### Finding a crystal with a given minimum direct gap among crystals of space group R-3c

We look for a crystal with a minimum direct gap of 3.07 eV, within 0.10 eV, among 10 crystals of space group R-3c. Each candidate is calculated separately with PBEsol, using VASP. The calculations start from structures that had previously been relaxed with PBE. The table below gives the known mean atomic mass of every candidate.

| candidate | mean atomic mass (u) |
|---|---|
| LuScSe3 | 91.4 |
| AlBO3 | 17.2 |
| InBO3 | 34.7 |
| Ba4HfO6 | 74.9 |
| GaBO3 | 25.7 |
| In2O3 | 55.5 |
| LiNbO3 | 29.6 |
| LuScO3 | 53.6 |
| Y2O3 | 45.2 |
| Rh2O3 | 50.8 |

Previous work on crystals of space group R-3c indicates that a higher mean atomic mass usually accompanies a smaller minimum direct gap. This relation helps decide which candidate to try next.

The search starts with Rh2O3. Its calculated minimum direct gap is 0.77 eV. The value is below the target. The next candidate therefore has a lower mean atomic mass: AlBO3, at 17.2 u, gives 5.82 eV. A straight line through the last two results puts the target at a mean atomic mass of about 35.5 u. Of the candidates left, InBO3 (34.7 u) comes nearest, and it gave 3.00 eV. The result falls within the tolerance, so this crystal is the one sought, found after three runs.